Out of 10 crystals of the CsCl type, we wanted the one whose linear thermal expansion coefficient at 300 K is 14.0 ×10⁻⁶/K, give or take 0.2 ×10⁻⁶/K. Each candidate was calculated in turn with PBEsol, using VASP 6.6.1. Previous calculations provide the bulk modulus of all candidates, as follows:

| candidate | bulk modulus (GPa) |
|---|---|
| GaRh | 212 |
| ScAu | 117 |
| YMg | 43 |
| YRh | 122 |
| TiOs | 270 |
| MgAu | 93 |
| BeRh | 229 |
| GaCo | 202 |
| BeCu | 155 |
| GaIr | 245 |

The choice is guided by earlier results for crystals of the CsCl type: in those, a higher bulk modulus mostly came with a smaller linear thermal expansion coefficient at 300 K. For the first run I took YRh, and the result is 9.5 ×10⁻⁶/K. Too low, so the next choice is a crystal whose bulk modulus is lower. That is YMg, at 43 GPa, and it comes out at 14.1 ×10⁻⁶/K. That is close enough to 14.0 ×10⁻⁶/K, so the search stops with this crystal.